The aim here is to find the biaxial strain in the (100) plane at which the in-plane stress of LaSmSb2Te2 (P4mm) reaches 1.04 GPa, within 0.10 GPa. Calculations with PBEsol in VASP 6.6.1 provide the answer. Runs are available at -1.5, -0.75, +0.75 and +1.5 % and at no other settings.

A first calculation at +0.75 % yields 0.66 GPa. It is known that more stretching needs more tensile stress. Since the value found so far is too low, the search shifts accordingly to +1.5 %, where the result is 1.30 GPa. Settings +0.75 % and +1.5 % sit next to each other in the available range, and the target of 1.04 GPa falls between their results. Neither is close enough to count, however. The best that can be offered is +1.5 %, which gives 1.30 GPa, together with a linear estimate of about +1.20 % for where the target would be reached.